We search 10 crystals of three elements for one whose effective electron mass equals 1.098 mₑ within 0.040 mₑ. Each candidate requires a calculation with PBE, carried out in GPAW 26.7.0. Structural relaxation was carried out beforehand, with PBEsol.

Earlier calculations give the band gap for each candidate, as shown below.

<table>
<tr><th>candidate</th><th>band gap (eV)</th></tr>
<tr><td>TiCO4 (P6_3mc)</td><td>3.572</td></tr>
<tr><td>NaTa3O8 (Pmmn)</td><td>3.197</td></tr>
<tr><td>LiCuCl2 (Pmn2_1)</td><td>1.707</td></tr>
<tr><td>SnPb3F8 (Pm-3m)</td><td>3.530</td></tr>
<tr><td>Tl3AsS3 (R3m)</td><td>0.770</td></tr>
<tr><td>ScInN2 (R-3m)</td><td>1.902</td></tr>
<tr><td>Ga5As3P2 (Imm2)</td><td>1.037</td></tr>
<tr><td>ZnSnBr6 (R-3)</td><td>0.796</td></tr>
<tr><td>In3AsP2 (I-4m2)</td><td>0.306</td></tr>
<tr><td>Si3Ge3N8 (Pm)</td><td>3.352</td></tr>
</table>

In earlier results for crystals of three elements, the band gap and the effective electron mass mostly rise together: a larger band gap goes with a larger effective electron mass. This is used to select the next candidate.

For Tl3AsS3, taken first, the result is 0.326 mₑ. The value is below the target, which points to a larger band gap. Accordingly, ScInN2 (band gap 1.902 eV) is calculated and gives 0.725 mₑ. From the last two results, a linear estimate places the target near a band gap of 2.960 eV. NaTa3O8, with 3.197 eV, is the nearest candidate left and gives 1.074 mₑ. This crystal is therefore the one that was sought, and the search ends here.